# Crystals that contain nickel: selection by volume per atom

This report covers a search among 11 crystals that contain nickel for a volume per atom of 11.38 Å³ within 0.20 Å³. Each candidate is calculated separately with PBE+D3(BJ) in VASP. The mean atomic mass is already known for all candidates and is listed as follows.

| candidate | structure | mean atomic mass (u) |
|---|---|---|
| NiSi | Pmmn | 43 |
| Ni3Si | Cu3Au type | 51 |
| NiH | rock salt | 30 |
| AlNi | CsCl type | 43 |
| ZnNi | CsCl type | 62 |
| NiSb | NiAs type | 90 |
| AlNi3 | Fm-3m | 51 |
| Ni2Si | Pnma | 48 |
| TiNi | CsCl type | 53 |
| Ni2Si | P6_3/mmc | 48 |
| NiO | CsCl type | 37 |

Earlier results for crystals that contain nickel show that those with a higher mean atomic mass mostly have a larger volume per atom. This guides the choice of candidates.

1. Run 1: NiO, 8.49 Å³.
2. The value falls short of the target. Next is TiNi, which has a higher mean atomic mass (53 u). Result: 13.08 Å³.
3. Since the result is above target, NiSi is chosen for its lower mean atomic mass of 43 u. It gives 11.26 Å³.

This is the crystal that was looked for, and the search ends.